Calculations at the PBE level with the unnamed code were used to find the compressive stress along z for which the volume per atom of CdSiP2 (chalcopyrite) equals 21.61 Å³ to within 0.01 Å³. The available settings are restricted to -2, -1, 0 and 0.5 GPa.

A first run at -2 GPa gave 21.88 Å³. The first run sat at the edge of the available settings and exceeded the target. The search therefore moved inward to 0 GPa, where the result was 21.67 Å³. A straight line through the last two runs reaches the target at about 0.57 GPa. The nearest available setting, 0.5 GPa, gave 21.61 Å³. This result agrees with the target within the tolerance, so that no further runs were required.